The search covers 11 crystals of space group P-3m1. Its aim is a bulk modulus of 310 GPa, within 10 GPa. Each step is one calculation with SevenNet-l3i5 in SevenNet 0.13.0. Earlier calculations give the mean nearest-neighbour distance of each candidate. The table lists these values.

```
candidate,mean nearest-neighbour distance (Å)
HfTaC2,2.31
Nb7CrN8,2.22
Sr3HfNb2O9,2.22
La2O3,2.44
CuAu2Ge3,2.61
HfMoN2,2.25
Ba2SrNb3O9,2.23
CoAgAs2,2.47
ZrVN2,2.18
SnPb2TeSe2,3.11
Cs4PtRhF12,2.24
```

Among crystals of space group P-3m1, a larger mean nearest-neighbour distance mostly goes with a lower bulk modulus. This rule comes from earlier results. It is used to pick the next candidate. The first candidate is Nb7CrN8. Its bulk modulus comes out as 263 GPa. The result falls short. Next comes ZrVN2, with a smaller mean nearest-neighbour distance of 2.18 Å. The calculation gives 304 GPa. The crystal matches the target within the tolerance. No further candidates are needed.